To identify, among 14 crystals with the half-Heusler structure, a crystal with a maximum zone-centre phonon frequency without LO shift of 354.2 cm⁻¹ to within 8.0 cm⁻¹, MACE-MPA-0 calculations in MACE 0.3.16 are carried out for one candidate after another.

Earlier calculations give the volume per atom of each candidate, as listed in the table below.

```
candidate  volume per atom (Å³)
CdPtPb                     24.3
HfIrAs                     19.2
NiSiC                      10.4
PtRhSi                     15.1
ZnAlPd                     17.5
NiSiAs                     15.4
ScNiBi                     20.5
KAgO                       19.4
ZrPdSn                     21.8
NiPdSi                     14.7
LiTbSi                     20.5
ZnAlPt                     17.5
NiMoSi                     14.6
MgAgSb                     23.8
```

Among crystals with the half-Heusler structure, a larger volume per atom has generally gone together with a lower maximum zone-centre phonon frequency without LO shift in earlier results. The search makes use of this.

1. We begin with NiSiAs, which gives 220.7 cm⁻¹.
2. Being too low, the result points towards a smaller volume per atom. The choice falls on NiMoSi (14.6 Å³), which gives 241.7 cm⁻¹.
3. This is too low, so a crystal with a smaller volume per atom is taken next: NiSiC, whose volume per atom is 10.4 Å³. It gives 348.8 cm⁻¹.

This crystal therefore meets the requirement, and the search is complete.